We look for the biaxial strain in the (001) plane that brings the band gap of W4Se7S (Cm) to 0.72 eV (tolerance 0.01 eV), calculating with PBE+D3(BJ) in GPAW. Runs are restricted to -3, -2, -1 and 0 %, and no other settings can be requested.

The search begins at 0 %, with a result of 0.84 eV. -1 % is tried next and gives 0.78 eV. It was the only direction left, because the first run used an extreme setting and its value was too high. The last two runs, joined by a straight line, point to about -2.0 %. The closest setting we can use is -2 %, giving 0.72 eV. That is close enough to the target of 0.72 eV, and no further runs are needed.